Goal: the strain along [111] under uniaxial stress at which the band gap of KTaO3 (cubic perovskite) reaches 1.98 eV, within 0.01 eV. Calculations use PBE in SIESTA. Calculations can be done for -4.5, -3, -1.5 and 0 % and for no other settings.

First setting -3 %. The value comes out as 1.92 eV. The value lies below the target. A second run at -4.5 % should show the direction. It gives 1.86 eV. By a straight line through the last two results, the target lies near -1.5 %. -1.5 % is the closest setting available. It yields 1.98 eV. The value is within the tolerance. The target was 1.98 eV. Runs made: three runs.

Each run from the steps above is listed here. The order is the order of the runs.

<table>
<tr><th>strain (%)</th><th>band gap (eV)</th></tr>
<tr><td>-3</td><td>1.92</td></tr>
<tr><td>-4.5</td><td>1.86</td></tr>
<tr><td>-1.5</td><td>1.98</td></tr>
</table>